From a set of 12 point defects in crystals that contain bromine, a crystal with a maximum gap near the Fermi level of 0.5 eV, allowing a deviation of 0.1 eV, is to be found. Each candidate is calculated individually in the unnamed code at the PBE level.

Values of distance to the site's neighbours from earlier calculations are given for each candidate in the following table.

| candidate | crystal structure | defect | mean distance to neighbours (Å) |
|---|---|---|---|
| Ag3Br2Cl | P-3m1 | Mg-doped, cell of 24 atoms | 2.6716 |
| Cs2BrCl | R-3m | S-doped, cell of 28 atoms | 3.6328 |
| SrHgPBr | Pmm2 | Sb-doped, cell of 32 atoms | 2.7238 |
| Cs2Rb2BrCl3 | Pmm2 | 16.7% Te, +0.8% biaxial strain in the (100) plane | 3.9582 |
| Cs2SnI3Br3 | Fmm2 | S-doped, cell of 36 atoms | 2.4769 |
| Pb2BrClF2 | P4mm | S-doped, cell of 24 atoms | 3.1358 |
| Ag4Br3Cl | Pm-3m | Zn-doped, cell of 32 atoms | 2.7525 |
| CsKPtBr3Cl3 | R3m | Na-doped, cell of 36 atoms | 3.8202 |
| MnBr2 | – | 25% Li, sheet | 2.7087 |
| K2PdBr4 | P4/mmm | Se-doped, cell of 28 atoms | 2.3660 |
| PbBr2 | – | 25% Sb, sheet | 3.1054 |
| Sc2Br3F3 | – | Te-doped, sheet, cell of 32 atoms | 3.0344 |

Earlier results for point defects in crystals that contain bromine show that those with a larger distance to the site's neighbours mostly have a larger maximum gap near the Fermi level. This is used to guide the choice of candidates.

A first calculation is made for Sb-doped SrHgPBr, yielding 0.7 eV.

The last result exceeds the target. A candidate with a smaller distance to the site's neighbours is therefore calculated: Mg-doped Ag3Br2Cl (2.6716 Å), which yields 0.7 eV.

A smaller distance to the site's neighbours is sought in the next candidate because the last result lies above the target. This leads to S-doped Cs2SnI3Br3, with 2.4769 Å, which gives 0.7 eV.

This result is above the target, so a crystal with a smaller distance to the site's neighbours is taken next: Se-doped K2PdBr4, whose distance to the site's neighbours is 2.3660 Å. It gives 0.5 eV.

The search ends here, since this crystal reaches the target of 0.5 eV within the tolerance after four runs.